The search concerns Ga2RhRu (Heusler): which thickness of a film with (110) faces gives a density of states near the Fermi level of 0.685 states/eV per atom, within 0.040 states/eV per atom? It is carried out with PBEsol in Quantum ESPRESSO 7.5. Runs are restricted to the settings 4.2, 6.3, 8.5 and 10.6 Å.

A first run at 10.6 Å gives 0.477 states/eV per atom. An extreme setting was used first and produced a result below the target. Only one side of the range is left to search. 8.5 Å gave 0.596 states/eV per atom. Progress was made in the right direction, but more is needed. A run at 6.3 Å gives 0.707 states/eV per atom. The target is reached within the tolerance, and the search is stopped.

For reference, the runs are tabulated below in the order in which they were made.

| thickness (Å) | DOS within 0.2 eV of the Fermi level (states/eV per atom) |
|---|---|
| 10.6 | 0.477 |
| 8.5 | 0.596 |
| 6.3 | 0.707 |